### Searching among crystals of space group Cm that contain iridium for a chosen shear modulus

The question is which of 11 crystals of space group Cm that contain iridium has a shear modulus within 0.8 GPa of 64.5 GPa. Calculations with MACE-MPA-0 in MACE are made for one candidate after another.

The table below lists the mean nearest-neighbour distance for each candidate. The values come from earlier calculations.

\begin{tabular}{lr}
\hline
candidate & mean nearest-neighbour distance (Å) \\
\hline
Co2Pt5IrSi8 & 2.36 \\
Ni5Pd2IrSi8 & 2.33 \\
Al5CoIr & 2.53 \\
Ir4SiGe3 & 2.48 \\
Co5Ir3Si8 & 2.32 \\
Ir8Si7Ge & 2.42 \\
Al5Ni2Cu2Ir & 2.46 \\
PtIr7SiGe7 & 2.47 \\
Co2Ni4PtIrSi8 & 2.32 \\
Ni3Pd2Ir3Si8 & 2.36 \\
NiPd2Ir5Si8 & 2.39 \\
\hline
\end{tabular}

For crystals of space group Cm that contain iridium, earlier results link mean nearest-neighbour distance and shear modulus. Those with a larger mean nearest-neighbour distance mostly have a lower shear modulus. This relation guides the choice.

Ir8Si7Ge is calculated first. The result is 89.9 GPa. Since the result is too high, Ir4SiGe3 is chosen next for its larger mean nearest-neighbour distance of 2.48 Å. It yields 72.4 GPa. A straight line through the last two results puts the target at a mean nearest-neighbour distance of about 2.51 Å. Of the crystals left, Al5CoIr comes nearest (2.53 Å) and gives 44.0 GPa. The search closes here without a result. The rule that guided it, applied to the values obtained, calls for a mean nearest-neighbour distance from 2.48 Å to 2.53 Å. No untried candidate lies in that range. Of the crystals computed, Ir4SiGe3 came closest, with 72.4 GPa.